Selection by ionisation energy among films with (100) faces

Which of 9 films with (100) faces has an ionisation energy of 4.9 eV, within 0.2 eV? The ionisation energy is calculated with PBE in GPAW with local orbitals, one candidate at a time.

The table lists the band gap of each candidate, as obtained in earlier calculations.

```
candidate	crystal structure	film	band gap (eV)
HfO2(100)	–	10 Å, O at the surface	4.08
SiO2(100)	rutile	6.3 Å	4.49
Ga5Sb2As3(100)	C2	18.8 Å	0.71
MgZnF4(100)	Cmmm	10.1 Å	4.00
Li3AgBrCl3(100)	I4mm	7.8 Å	2.71
GaIn2Sb3(100)	I-4m2	9.2 Å	0.55
TiO2(100)	C2/m	11.7 Å	2.68
MgSiO3(100)	C2/m	20.8 Å	2.98
LiBeP(100)	P4/nmm	7.2 Å	1.88
```

Among films with (100) faces, those with a larger band gap have mostly had a higher ionisation energy in earlier results, and the choice of candidates follows this. Starting with SiO2(100) gives 8.5 eV. Too high. Next is LiBeP(100), whose band gap is smaller at 1.88 eV, giving 4.2 eV. A straight line through the last two points calls for a band gap of about 2.30 eV. TiO2(100), whose band gap is 2.68 eV, comes nearest and gives 7.5 eV. Search ended without a match after three runs. From the results and the search rule, the wanted crystal should have a band gap between 1.88 eV and 2.68 eV, but no untried candidate falls in that range. Closest result: LiBeP(100), at 4.2 eV.